The task is to find which of 9 crystals of the NiAs type has a Fermi velocity of 3.76 ×10⁵ m/s, within 0.20 ×10⁵ m/s. The Fermi velocity is calculated one candidate at a time with PBEsol in Elk 10.4.9. For the crystal structures, a relaxation with another method, r2SCAN, was done first. Before starting, we already had the mean atomic mass for all candidates, given in the following table.

| candidate | mean atomic mass (u) |
|---|---|
| ZrS | 61.64 |
| TaS | 106.50 |
| WP | 107.41 |
| NbTe | 110.25 |
| PdPb | 156.81 |
| GaAs | 72.32 |
| VS | 41.50 |
| NbS | 62.48 |
| AuSn | 157.84 |

Earlier results for crystals of the NiAs type show that those with a higher mean atomic mass mostly have a higher Fermi velocity. That gives a sensible way to choose which candidate to try.

The first candidate is GaAs, and its Fermi velocity comes out at 8.12 ×10⁵ m/s. Too high, so the next choice is a crystal whose mean atomic mass is lower. That is ZrS, at 61.64 u, and it comes out at 3.73 ×10⁵ m/s. This crystal is the answer, since its result is within the tolerance of the target.